Tuning the biaxial strain in the (110) plane to reach a chosen band gap for Sr2GaSbO6 (Fm-3m)

Task: find the biaxial strain in the (110) plane that gave Sr2GaSbO6 (Fm-3m) a band gap of 0.875 eV, to within 0.030 eV. The calculations were done with PBEsol in Quantum ESPRESSO 7.5. Calculations were limited to the settings -1, 0, +1 and +2 %.

Starting at 0 %, we found 1.069 eV.

The value was too high. Since one run could not tell us the direction, we tried +1 % next and obtained 0.889 eV. This was within the tolerance of the target, and the search ended after two runs.